The task is to find which of 15 crystals of space group Cm that contain selenium has a maximum zone-centre phonon frequency without LO shift of 274 cm⁻¹, within 10 cm⁻¹. The maximum zone-centre phonon frequency without LO shift is calculated for one candidate at a time with PET-OMat-S in UPET. The table below gives the known mean atomic mass for every candidate.

| candidate | mean atomic mass (u) |
|---|---|
| Mg5Se2S3 | 38 |
| MgFeSe2 | 60 |
| Mg3Cd3SeS5 | 54 |
| Cd3Cu3SeS5 | 64 |
| Mg3Cd4Te6Se | 98 |
| NaGaHg2Se3S | 95 |
| Mg3HgSe2S2 | 62 |
| BeCdSeS | 58 |
| Li4SiGeSe6 | 50 |
| Ru3Te5Se | 113 |
| MgZn3Se4 | 67 |
| Ti2FeSeS3 | 47 |
| Ge2Sb2Te3Se2 | 103 |
| Ba4Y2ScGaSe10 | 91 |
| Cd7Te3Se3S | 103 |

The choice of candidate follows a trend from earlier results for crystals of space group Cm that contain selenium: where the mean atomic mass is higher, the maximum zone-centre phonon frequency without LO shift is mostly lower.

The search starts with Mg3HgSe2S2, which gives 314 cm⁻¹. With the value too high, MgZn3Se4 follows, with a higher mean atomic mass of 67 u. It yields 298 cm⁻¹. To lower the result, the search moves to a higher mean atomic mass, choosing NaGaHg2Se3S (95 u). Its result is 312 cm⁻¹. The result for NaGaHg2Se3S moved away from the target, against the rule of thumb, so mean atomic mass is not all that counts. The search continues. Since the value is above the target, a crystal with a higher mean atomic mass is chosen next. This is Ge2Sb2Te3Se2, at 103 u, and it gives 166 cm⁻¹. From the last two results, a linear estimate puts the target at about 97 u in mean atomic mass. Among those left, Mg3Cd4Te6Se is nearest at 98 u, and its result is 268 cm⁻¹. This crystal meets the target of 274 cm⁻¹, found after five runs.